This memo tracks a search on GaP (wurtzite). The biaxial strain in the (10-10) plane is varied until the minimum optical phonon frequency is 70 cm⁻¹ within 1 cm⁻¹. All runs use LDA in GPAW 26.7.0. The run grid is fixed at -2, -1, 0, +1 and +2 %. Points between these settings cannot be run.

Start at +2 %. Result: 77 cm⁻¹. Run one was made at an extreme setting and came out too high. That leaves settings on one side only. +1 % is next, with a result of 75 cm⁻¹.

The step was too small. Going further, to -1 %, gives 70 cm⁻¹. The result is close enough to 70 cm⁻¹. The search ends here, after three runs.